Exercise: find the share of Sn replaced by Si for which the lattice parameter c of AuSn (NiAs type) equals 5.5889 Å to within 0.0009 Å. We use PET-MAD-S 1.6, as implemented in UPET. The allowed settings are 0, 4.17, 6.25 and 12.5 %, and no others.

At 6.25 %, the calculation gives 5.5929 Å.
We are above the target. To find the direction, we make a second run at 4.17 %. It yields 5.5962 Å.
The value moved away from the target. So the next run is at 12.5 %, in the opposite direction. The result is 5.5891 Å.
The value matches the target within the tolerance. The search is complete after three runs.